This search looked for a crystal among 14 crystals that contain calcium with a mean nearest-neighbour distance of 2.878 Å, within 0.030 Å. The mean nearest-neighbour distance was computed one candidate at a time, with SevenNet-0 in SevenNet. The table below gives the mean atomic mass of every candidate, which was known before the search.

| candidate | mean atomic mass (u) |
|---|---|
| CaZr2PbO6 (Amm2) | 52.6 |
| Ca3In2Sb4 (Pnnm) | 93.0 |
| CaLiAlF6 (P-31c) | 20.9 |
| Ca2BrN (R-3m) | 43.5 |
| CaLaAlO4 (I4mm) | 38.6 |
| Ca2TiNbO6 (Pmm2) | 31.7 |
| BaCaHf2O6 (Amm2) | 63.0 |
| SrCaTaGaO6 (I-4) | 47.4 |
| CaCuS2 (P4/mmm) | 41.9 |
| Ca2HN (P-3m1) | 23.8 |
| Ba2CaSn3O9 (P-3m1) | 54.3 |
| CaLaTiAlO6 (F-43m) | 35.0 |
| CaPd5 (P6/mmm) | 95.4 |
| CaPt2 (cubic Laves) | 143.4 |

Earlier results for crystals that contain calcium showed that those with a higher mean atomic mass mostly had a larger mean nearest-neighbour distance, and this was used to guide the choice of candidates.

For the first candidate, CaLiAlF6, the mean nearest-neighbour distance was 1.908 Å. To bring the value up, a candidate with a higher mean atomic mass was needed. The choice was CaPd5, at 95.4 u, and its result was 2.762 Å. The value was too low. The next candidate therefore had a higher mean atomic mass: CaPt2, with 143.4 u, which gave 2.890 Å. This matched the target of 2.878 Å, and the search was stopped.